## Search among films with (11-20) faces for a target electron affinity

Sought: one of 13 films with (11-20) faces with an electron affinity of 3.72 eV, within 0.10 eV. Candidates are calculated one at a time with PBE in the unnamed code. Values of the band gap, taken from earlier calculations, are listed for all candidates.

| candidate | crystal structure | film | band gap (eV) |
|---|---|---|---|
| AlInO3(11-20) | R3m | 11.5 Å | 1.53 |
| KCaCO3F(11-20) | P-6m2 | 12.9 Å | 3.94 |
| Zn3CdO4(11-20) | P3m1 | 6.7 Å | 1.11 |
| KYS2(11-20) | R-3m | 4.1 Å | 3.03 |
| GaAlP2(11-20) | P3m1 | 9.7 Å | 1.65 |
| CdPbSeS(11-20) | R3m | 10.6 Å | 1.63 |
| Cd3TeS2(11-20) | P-3m1 | 4.0 Å | 2.01 |
| Mg2Zn8Te5S5(11-20) | – | 8 Å, Te at the surface | 2.28 |
| InBPN(11-20) | P3m1 | 6.8 Å | 0.48 |
| Y3In2N5(11-20) | R-3m | 6.9 Å | 0.52 |
| Cd3Hg2Se2S3(11-20) | R3m | 6.4 Å | 1.20 |
| HgSnCO(11-20) | R3m | 10.9 Å | 0.40 |
| Al2Ga2InSb5(11-20) | R3m | 8.9 Å | 0.76 |

Within films with (11-20) faces, earlier results show band gap and electron affinity mostly moving in opposite directions, a larger band gap with a smaller electron affinity. This guides the search.

Starting with AlInO3(11-20) gives an electron affinity of 4.86 eV.

Too high. Next is a crystal with a larger band gap: KYS2(11-20), at 3.03 eV. It gives 2.30 eV.

Following a linear estimate, the target should lie at a band gap of about 2.20 eV. No remaining crystal is closer to this than Mg2Zn8Te5S5(11-20), at 2.28 eV. Its result is 3.30 eV.

Drawing a straight line through the two most recent results points to a band gap of roughly 1.96 eV. Among the candidates left, Cd3TeS2(11-20) lies closest, at 2.01 eV, and its calculation returned 3.73 eV.

The result is within the tolerance. This crystal is the one sought, found after four runs.